For NaCl (rock salt), the pressure is varied until the volume per atom comes to 23.096 Å³ within 0.100 Å³. Runs use UPET 0.3.1 with PET-OMat-S. Runs are possible only at 0, 1, 2, 3 and 4 GPa.

The first run, at 2 GPa, gives 21.470 Å³. The current value is too low. Since pressure lowers the volume per atom, the next run uses 0 GPa, which gives 23.085 Å³. The tolerance is met, which completes the search after two runs.